The aim is to find the biaxial strain in the (001) plane at which ErZnPb (half-Heusler) attains a volume per atom of 24.8 Å³ (tolerance 0.1 Å³). Calculations with SevenNet-l3i5 in SevenNet 0.13.0 are used to answer this. The admissible settings are limited to -3, -1.5, 0, +1.5 and +3 %.

Starting at -3 %, the value obtained is 23.7 Å³. At this stage the result is too low. It is known that stretching a crystal usually gives it more volume. The search therefore moves to 0 %, where the value is 24.4 Å³. A straight line through the last two runs reaches the target at about +1.7 %. The nearest available setting, +1.5 %, gives 24.9 Å³. This lies within the tolerance, and the search ends here.